Calculations with r2SCAN in Quantum ESPRESSO 7.5 are used to find the biaxial strain in the (0001) plane at which the minimum direct gap of AlB2N3 (P6_3mc) comes to 5.537 eV, within 0.010 eV. Before these calculations, the structures were relaxed with LDA. Runs are possible at -0.5, 0, +0.5 and +1 %, and not at any setting in between.

The search starts at 0 %, with a result of 5.614 eV. The value is too high, but one run alone does not show the direction. A run at +0.5 % follows and gives 5.686 eV. A linear estimate from the last two results places the target near -0.53 %, so the next run is at -0.5 %, the closest setting. It gives 5.536 eV. The target, 5.537 eV, is reached within the tolerance, so the search ends.